**Strain normal to the plane of SrAg2Si2 (I4/mmm) as a function of biaxial strain in the (001) plane**

The biaxial strain in the (001) plane is varied until the strain normal to the plane of SrAg2Si2 (I4/mmm) equals 0.81 % to within 0.20 %. Each run is a calculation with PBEsol in the unnamed plane-wave code. The set of admissible settings is restricted to -2, -1, +1 and +2 %.

At +1 %, the starting point, the calculation returns -0.89 %.

With the value too low, the relation that a crystal that is stretched in a plane usually gets thinner across it determines the side on which to continue. The run at -1 % returns 0.88 %.

The deviation from 0.81 % is within the tolerance. The search is therefore complete after two runs.

The setting at which the value would equal 0.81 % exactly is, by interpolation, about -0.92 %.